Adjusting thickness of a film with (110) faces to reach a target mean nearest-neighbour distance in SiS2 (I-42d)

Target for this series: a mean nearest-neighbour distance of 2.1012 Å for SiS2 (I-42d), within 0.0020 Å, by adjusting the thickness of a film with (110) faces. Calculations are done with PET-OMat-S in UPET. No settings other than 7.6, 9.5, 11.4 and 13.4 Å could be computed in this series.

Starting at 9.5 Å, the calculation yielded 2.0927 Å. The value falls short of the target, and one run alone does not indicate the direction. A second run at 13.4 Å gave 2.1090 Å. The runs at 9.5 Å and 13.4 Å fall on either side of the target. The next calculation, at 11.4 Å, gave 2.1023 Å. This result falls within the accepted tolerance around the target of 2.1012 Å. No further setting was tested.